Which of these 11 crystals that contain lead has a volume per atom of 36.3 Å³, within 0.9 Å³? I calculated the volume per atom with PET-OMat-S in UPET 0.3.1, one candidate at a time. This table gives the mean atomic mass of each candidate, known before the search.

| candidate | mean atomic mass (u) |
|---|---|
| SnPb2Te2Se (Imm2) | 144.55 |
| SiGePb2 (C2/m) | 128.78 |
| SnPbSeS (R3m) | 109.24 |
| ZrHfSnPb3O9 (Pm) | 76.93 |
| Si2SnPb5 (P3m1) | 151.36 |
| RbPbI2Br (P4/mmm) | 125.27 |
| Cd2Pb2TeSeS2 (Amm2) | 113.74 |
| HgPb2Te3 (Immm) | 166.30 |
| MoPbO3 (cubic perovskite) | 70.23 |
| Li8PbO6 (R-3) | 23.91 |
| Ni2CuPb (P3m1) | 97.03 |

For crystals that contain lead, earlier results point to a pattern: a higher mean atomic mass usually comes with a larger volume per atom. That is what I went by here.

1. The search starts at Cd2Pb2TeSeS2, whose volume per atom is 32.5 Å³.
2. Too low. I moved to SiGePb2, whose mean atomic mass is higher at 128.78 u, and got 29.5 Å³.
3. SiGePb2 did not follow the rule of thumb and moved away from the target, so mean atomic mass alone does not decide it. The search goes on. To bring the value up I chose Si2SnPb5, with a higher mean atomic mass (151.36 u). It gives 36.0 Å³.

That matches the target of 36.3 Å³ within the tolerance, so this crystal is the one, found after three runs.